**Finding the biaxial strain in the (0001) plane at which GaIn2N3 (P-3m1) reaches a target volume per atom**

We seek the biaxial strain in the (0001) plane at which the volume per atom of GaIn2N3 (P-3m1) reaches 11.79 Å³ within 0.03 Å³, using calculations with PBEsol in Quantum ESPRESSO 7.5. Runs exist for -2, -1, 0, +1 and +2 % and for no other setting.

The calculation at 0 % comes first and gives 11.45 Å³. Because stretching a crystal usually gives it more volume, a value that is too low calls for +1 %. This gives 11.62 Å³. From a straight line through the last two results, the target lies at about +2.0 %. We run at +2 %, the nearest setting available, and obtain 11.80 Å³. This lies within tolerance, so the search stops after three runs.